**Screening crystals that contain nickel by mean nearest-neighbour distance**

We search 13 crystals that contain nickel for one with a mean nearest-neighbour distance of 2.53 Å, within 0.03 Å, and calculate the mean nearest-neighbour distance with SevenNet-l3i5 in SevenNet 0.13.0 for one candidate at a time.

The following table gives the known mean atomic mass for each candidate.

```
candidate          mean atomic mass (u)
Ni3PtSiGe (P3m1)                  78.65
FeCoNiPt (P2/m)                   92.14
Ga4NiCu4Ir (P4mm)                 78.40
Na2NiO2 (Immm)                    27.33
NiCu2 (fluorite)                  61.93
NaNiO2 (C2/m)                     28.42
NiCu2Bi (Heusler)                 98.69
Ni3Sb2PCl (C2)                    69.43
MgNi3C (Pm-3m)                    42.48
CoNi4Si10 (I4/m)                  38.30
Sc2Ni2Sn (P4/mbm)                 65.20
Cd3Ni3Au2 (Pmmm)                 113.41
Mn3Zn4Ni (Cmmm)                   60.63
```

The choice follows a trend from earlier results for crystals that contain nickel: where the mean atomic mass is higher, the mean nearest-neighbour distance is mostly larger.

The first candidate is NiCu2, and its mean nearest-neighbour distance comes out at 2.37 Å. We are below the target and move to a higher mean atomic mass: Ni3PtSiGe, at 78.65 u, yields 2.37 Å. Too low. We therefore turn to NiCu2Bi, whose mean atomic mass is higher at 98.69 u, and obtain 2.72 Å. A linear estimate from the last two results suggests a mean atomic mass of roughly 87.81 u. The closest remaining candidate is FeCoNiPt, with 92.14 u, whose calculation yielded 2.55 Å. This crystal meets the criterion, and the search closes.